# Finding a match for a specified mean nearest-neighbour distance among crystals of space group P-3m1

We searched among 10 crystals of space group P-3m1 for one with a mean nearest-neighbour distance of 2.6004 Å, within 0.0200 Å, calculating the mean nearest-neighbour distance with PBE+rVV10L in VASP for one candidate at a time. For all candidates, the mean atomic mass is available in advance and is summarized below.

```
candidate  mean atomic mass (u)
MgH2O2                       12
TiSn2S6                      53
TiSn2Te6                    117
MoTeSe                      101
ReSeS                        99
Sc2InN3                      41
SrZn2As2                     74
TiSn2Se6                     84
SrZn2P2                      56
Ge2Sb2Se5                    87
```

Earlier results for crystals of space group P-3m1 show that those with a higher mean atomic mass mostly also have a larger mean nearest-neighbour distance, and this trend guided the choice among the candidates. The initial calculation, for TiSn2Te6, gives 2.9186 Å. As the value lies above the target, the search continued with MoTeSe, which has a lower mean atomic mass of 101 u and gives 2.6111 Å. The crystal thus meets the target of 2.6004 Å within the tolerance and is the one the search was aimed at.